Calculations with PBEsol+D3(BJ) in GPAW 26.7.0 were run on 10 crystals with the rock-salt structure, one at a time, to find one whose lattice parameter a reached 4.1960 Å within 0.0800 Å. Known beforehand, the mean atomic mass of each candidate is listed below.

| candidate | mean atomic mass (u) |
|---|---|
| SiC | 20.05 |
| LaS | 85.48 |
| CsCl | 84.18 |
| LuBi | 191.97 |
| LiH | 3.97 |
| MgO | 20.15 |
| NaF | 20.99 |
| SrO | 51.81 |
| KF | 29.05 |
| CdO | 64.20 |

The next candidate was chosen using earlier results for crystals with the rock-salt structure, in which a higher mean atomic mass mostly came with a larger lattice parameter a.

The search began with KF. Result: 5.2255 Å.

Result too high. Moved to a lower mean atomic mass with SiC (20.05 u): 4.0163 Å.

Below target, so the search went to NaF, whose mean atomic mass of 20.99 u is higher. Result: 4.5682 Å.

To bring the value down toward the target, a lower mean atomic mass was tried: MgO, at 20.15 u, which gave 4.1799 Å.

The value fell within the tolerance, so the search ended with this crystal.